Candidates are drawn from 10 crystals that contain platinum, and for each in turn the maximum zone-centre phonon frequency without LO shift is calculated with PBEsol in VASP. The aim is a value of 195.61 cm⁻¹, within 10.00 cm⁻¹. The mean atomic mass of each candidate is already known and is listed below.

```
candidate              mean atomic mass (u)
TiPtSn (half-Heusler)                   121
LiPt (CsCl type)                        101
PdPt3 (I4/mmm)                          173
NiPtSiGe (P4mm)                          89
Ti2PtRh (P4/mmm)                         98
PtSO (P4/nmm)                            81
LuPtBi (half-Heusler)                   193
PtRh (P4/nmm)                           149
InAuPtSn (P3m1)                         156
ScInPt2 (Heusler)                       137
```

The choice is guided by earlier results for crystals that contain platinum, in which a higher mean atomic mass is mostly accompanied by a lower maximum zone-centre phonon frequency without LO shift.

The search begins with Ti2PtRh, which gives 324.38 cm⁻¹. With the result above the target, PtRh follows, having a mean atomic mass of 149 u, which is higher. Its result is 240.24 cm⁻¹. A straight line through the last two results puts the target at a mean atomic mass of about 176 u. Of the candidates left, PdPt3 comes nearest (173 u), and it gives 208.32 cm⁻¹. Drawing a straight line through the two latest results gives a mean atomic mass of roughly 183 u. LuPtBi, with 193 u, is nearest among those remaining and returns 127.96 cm⁻¹. The search ended without a match. On the results so far and the rule that guided the search, the wanted crystal should have a mean atomic mass between 173 u and 193 u, but none of the untried candidates falls within that range. The closest result was that of PdPt3, at 208.32 cm⁻¹.